Sequential PBE calculations in the unnamed code are used to identify, among 11 crystals of space group Cm, a crystal with a density of 9.330 g/cm³ within 0.200 g/cm³. The following table lists the known mean atomic mass of each candidate.

| candidate | mean atomic mass (u) |
|---|---|
| Ta3SeS3 | 103 |
| Al2GaAs3 | 58 |
| Zn4CdGeO6 | 45 |
| MnCrCd2Pt2 | 120 |
| Cd4Hg2Se5S | 106 |
| Y2Al3BN6 | 29 |
| MgZn4CdO6 | 41 |
| Mn2PI | 67 |
| Zn2InAgSe4 | 84 |
| NbVW2 | 128 |
| Al3Ga2InN6 | 35 |

Previous results for crystals of space group Cm establish a tendency for the density to be higher where the mean atomic mass is higher. The search makes use of this.

1. The search starts with Y2Al3BN6: 3.933 g/cm³.
2. The value falls short of the target. Ta3SeS3, whose mean atomic mass is higher at 103 u, is calculated next. It gives 9.318 g/cm³.

This crystal meets the criterion. The search ends after two runs.